We have 8 crystals with the cubic perovskite structure. We want one with a longitudinal speed of sound of 4.353 km/s, give or take 0.100 km/s. Each candidate is calculated separately with PBE+U in SIESTA. From earlier calculations, we already know the mean nearest-neighbour distance of each candidate. Here they are.

```
candidate  mean nearest-neighbour distance (Å)
CsMnF3                                  2.3658
CsCdF3                                  2.4449
CsMgF3                                  2.2952
SrHfO3                                  2.2443
CsCaF3                                  2.4623
SrTiO3                                  2.1473
PbTiO3                                  2.1574
MgTiO3                                  2.0912
```

Here is a rule of thumb for crystals with the cubic perovskite structure. When the mean nearest-neighbour distance is larger, the longitudinal speed of sound is mostly lower. Earlier results support this, and we use it to choose.

We start with SrHfO3. The result is 6.385 km/s.

The value is above the target. Next comes a crystal with a larger mean nearest-neighbour distance: CsCdF3, at 2.4449 Å. Its result is 4.370 km/s.

That is close enough to the target. This crystal is the one, and it took two runs to find.